Which strain along [010] under uniaxial stress brings ScNbPb2O6 (Pmm2) to the wanted mean nearest-neighbour distance?

The task is to find the strain along [010] under uniaxial stress that brings the mean nearest-neighbour distance of ScNbPb2O6 (Pmm2) to 2.0592 Å, within 0.0005 Å. Calculations with MACE-MPA-0 in MACE answer it. At present the workflow accepts just the settings -1.6, -0.8, 0, +0.8 and +1.6 %.

At 0 %, the first calculation yields 2.0646 Å.

The result so far is too high. Since stretching a crystal usually moves its atoms apart, the search moves to −1.6 %, which gives 2.0594 Å. That meets the tolerance, and the search for 2.0592 Å ends here.